Screening of crystals with the zinc-blende structure that contain oxygen for a target mean nearest-neighbour distance

I wanted to find out which of 8 crystals with the zinc-blende structure that contain oxygen had a mean nearest-neighbour distance of 1.6485 Å, within 0.0200 Å. The candidates were calculated one at a time with PBEsol in VASP 6.6.1.

The mean atomic mass of each candidate was already known and is listed in the following table.

\begin{tabular}{lr}
\hline
candidate & mean atomic mass (u) \\
\hline
MgO & 20.2 \\
AgO & 61.9 \\
NiO & 37.3 \\
SnO & 67.4 \\
BaO & 76.7 \\
ZnO & 40.7 \\
BeO & 12.5 \\
PdO & 61.2 \\
\hline
\end{tabular}

The choice was guided by earlier results for crystals with the zinc-blende structure that contain oxygen, in which a higher mean atomic mass was mostly found together with a larger mean nearest-neighbour distance.

1. First, NiO was calculated, giving a mean nearest-neighbour distance of 1.9050 Å.
2. Because the result was too high, the search turned to a lower mean atomic mass. BeO, with a mean atomic mass of 12.5 u, gave 1.6469 Å.

Since this was close enough to 1.6485 Å, this crystal was the one looked for and the search ended after two runs.